**Finding the biaxial strain in the (0001) plane that gives Na2BiSbO6 (R3) a desired density**

The question addressed here is at which biaxial strain in the (0001) plane the density of Na2BiSbO6 (R3) reaches 5.470 g/cm³, within 0.010 g/cm³, and it is answered by MACE-MPA-0 calculations in MACE. Calculations are available only at -1, 0, +1 and +2 %, so the answer can be given only in terms of these settings.

The first run, at 0 %, gives 5.544 g/cm³. It is established that stretching a crystal usually lowers its density. As the value found up to this point is too high, the search continued at +2 %, where the calculation gave 5.396 g/cm³.

A linear estimate from the two latest runs gives about +1.0 % for the target, and the nearest available setting, +1 %, produces 5.469 g/cm³. Since this agrees with the target of 5.470 g/cm³ within the tolerance, no further runs are needed.